This memo describes a search among 17 crystals that contain selenium for a crystal whose volume per atom is 26.57 Å³, within 0.30 Å³. Each candidate is calculated in turn with PET-OMAD-S in UPET.

The known mean atomic mass of all candidates is listed below.

| candidate | structure | mean atomic mass (u) |
|---|---|---|
| Zn5Te3Se2 | C2/m | 86.76 |
| ZnCd7TeSe3S4 | Pm | 84.06 |
| MgHg2SeS2 | P3m1 | 94.76 |
| LiInSe2 | Pna2_1 | 69.93 |
| HfSiSe4 | Cmmm | 87.08 |
| Ga4Cu2AsPSe4 | C222 | 68.98 |
| ZrSe2 | Pca2_1 | 83.06 |
| Sn2PbSe3 | P-3m1 | 113.59 |
| Hg7Te5SeS | Cm | 153.80 |
| Cd2SnPb2Se5 | R3m | 115.28 |
| CdPb2SeS2 | I4/mmm | 111.65 |
| HgSnTeSe | R3m | 131.47 |
| NbAg3Se4 | P-42m | 91.55 |
| CdSn2Se2S | P3m1 | 89.97 |
| TlAgSe | Pnma | 130.41 |
| Zn2CdSe3 | I-4m2 | 80.01 |
| Tl3AsSe3 | R3m | 132.14 |

In earlier results for crystals that contain selenium, the mean atomic mass and the volume per atom mostly rise together, so that a higher mean atomic mass tends to mean a larger volume per atom. The candidates are picked with this in mind.

First, NbAg3Se4 is calculated, giving 24.74 Å³.

That is too low. A candidate with a higher mean atomic mass is needed, so CdPb2SeS2 (111.65 u) comes next and gives 24.58 Å³.

The result for CdPb2SeS2 moved away from the target, against the rule of thumb, so the mean atomic mass does not settle the matter on its own. The search continues. Since the value is too low, the next choice is HgSnTeSe, with a higher mean atomic mass of 131.47 u. The result is 26.39 Å³.

This crystal meets the requirement, and the search ends here.